The electron affinity of GeS (single layer) depends on the biaxial strain in its plane. We look for the setting that gives 3.430 eV, within 0.006 eV. Each run uses PBE in CP2K. We can run the calculation only at -2, -1, 0, +1 and +2 %.

The search starts at +2 %, with a result of 3.397 eV.

With the first run placed at the extreme end of the range and its result too low, the search could only move in one direction. +1 % was therefore tried next, giving 3.427 eV.

The result is within the tolerance, so no further run is needed.